This section reports on a search for the pressure at which KTaO3 (cubic perovskite) attains a Young's modulus of 313.39 GPa, with a tolerance of 1.00 GPa. All runs use PET-OMAD-S in UPET. The available settings are limited to 0, 2, 4 and 6 GPa, and calculations at intermediate values are not possible.

The initial run was made at 0 GPa and produced 297.90 GPa.

The starting setting was the most extreme one available. Its value fell short of the target. Settings on the far side do not exist, so the search moved the other way. With 2 GPa, the value is 305.99 GPa.

On a straight-line estimate through the last two results, the target lies at about 3.8 GPa. The next run was therefore made at 4 GPa, the nearest possible setting, and gave 313.61 GPa.

The search is therefore complete, having required three runs in total.